The question is which of 14 crystals of space group Immm has a density of states near the Fermi level of 2.018 states/eV per atom, within 0.030 states/eV per atom. We calculate the density of states near the Fermi level one candidate at a time, with PBEsol in Quantum ESPRESSO. The structures used here were not relaxed with the same method. They had been relaxed earlier with PBE. For every candidate we already have the mean atomic mass, and the table gives it.

```
candidate  mean atomic mass (u)
HfTi2CN2                     52
GaSb                         96
Al6Co                        32
RhRu2                       102
Na2CuO2                      28
Al2Ni                        38
Nb2MoN3                      54
PtRu2                       132
Sr2CuO3                      48
Al2Cu                        39
TiAl2                        34
Zr2NbO6                      41
Pd3Pt2                      142
ZrNb2N3                      53
```

In earlier results for crystals of space group Immm, the mean atomic mass and the density of states near the Fermi level mostly rise together: a higher mean atomic mass tends to come with a higher density of states near the Fermi level. This informs which candidate we take.

1. The search begins with RhRu2, whose density of states near the Fermi level turns out to be 1.114 states/eV per atom.
2. We are below the target, so we move to a higher mean atomic mass and take Pd3Pt2 (142 u). The result is 2.001 states/eV per atom.

So this is the crystal in question, and no further candidates need to be checked.